Adjustment of pressure to reach a specified change in volume per atom for TiTaSiC (R3m)

For TiTaSiC (R3m), the pressure yielding a change in volume per atom of -2.55 % to within 0.10 % is sought. SevenNet-l3i5 calculations with SevenNet are used for this purpose. The search was confined to the discrete settings 1.5, 3, 4.5 and 6 GPa.

The first run, at 1.5 GPa, gives -0.91 %. The value from the first run at an extreme setting was found to be too high, which left settings on one side only. 3 GPa was taken next and gave -1.75 %. Linear estimation based on the last two runs gives a setting of about 4.4 GPa. The run at 4.5 GPa, the closest available, results in -2.55 %. This result is within the tolerance, so the search was concluded.